# Finding the pressure that gives Al3Pt2 (P-3m1) a target density

Goal of this workflow: a density of 10.02 g/cm³ (within 0.04 g/cm³) for Al3Pt2 (P-3m1), reached by adjusting the pressure. Each run is an r2SCAN calculation in GPAW 26.7.0. You can choose from 0, 5, 10 and 15 GPa. Other settings cannot be run.

Running at 0 GPa first, we obtain 9.76 g/cm³.

The result so far is too low. Since pressure raises the density, the next run moves to 10 GPa, which gives 10.29 g/cm³.

A straight line through the last two runs reaches the target at about 4.9 GPa. The nearest available setting is 5 GPa, which gives 10.04 g/cm³.

Since the value is within the tolerance, the workflow stops at this point.